Tuning the volume per atom of SnPbTeSe (P4/mmm) through the biaxial strain in the (001) plane

To find the biaxial strain in the (001) plane at which SnPbTeSe (P4/mmm) attains a volume per atom of 32.61 Å³, within 0.20 Å³, we performed a series of PBE calculations with VASP. Since runs are possible only at -3, -1.5, 0, +1.5 and +3 %, the answer is restricted to these values.

We began at +3 %, where the calculation yields 33.64 Å³.
It is known that stretching a crystal usually gives it more volume. As the current result was too high, this pointed to 0 % as the next setting, and the run there gave 31.85 Å³.
A straight line through the last two results reaches the target at about +1.3 %. The nearest available setting is +1.5 %, which gives 32.74 Å³.
The result is thus within the tolerance, and the search concluded after three runs in total.